# A search of crystals that contain copper for a target maximum atomic spin moment

Here we search 14 crystals that contain copper for one with a maximum atomic spin moment of 3.8 μB, accepting a deviation of 0.2 μB. The calculations, made one candidate at a time, use PBE+U in VASP. The following table gives the volume per atom for every candidate. These values were obtained in earlier calculations.

```
candidate	structure	volume per atom (Å³)
VCu2SiO5	P2_1	11.03
LaCr4Cu3O12	Immm	10.32
EuAl8Cu4	I4/mmm	15.76
Li6CrCuF12	R-3	10.67
GdGa7Cu3	R-3c	16.85
Mn2InCuO6	C2/c	12.17
LaGdCu2Ge4	Immm	19.72
GdGa8Cu2Rh2	Fmmm	16.17
LiCoCuO2	Pnma	10.46
NaMnCu2F7	C2/c	13.05
Mn2CrCu6F18	P-3m1	12.61
Gd3CoCu3Au2	R-3	19.77
GdMg2Cu9	P6_3/mmc	14.93
TaV3Cu2O8	R-3m	11.60
```

To choose among the candidates, we can draw on earlier results for crystals that contain copper. In these, crystals with a larger volume per atom mostly have a larger maximum atomic spin moment.

1. For the first run we choose Mn2CrCu6F18, and obtain 4.6 μB.
2. We are above the target, so we look for a smaller volume per atom. The choice falls on VCu2SiO5, with 11.03 Å³, which gives 1.9 μB.
3. From a straight line through the last two results we estimate a volume per atom of about 12.14 Å³. The best match among the remaining crystals is Mn2InCuO6 (12.17 Å³), for which we find 3.8 μB.

This is the crystal we were looking for, and the search ends here after three runs.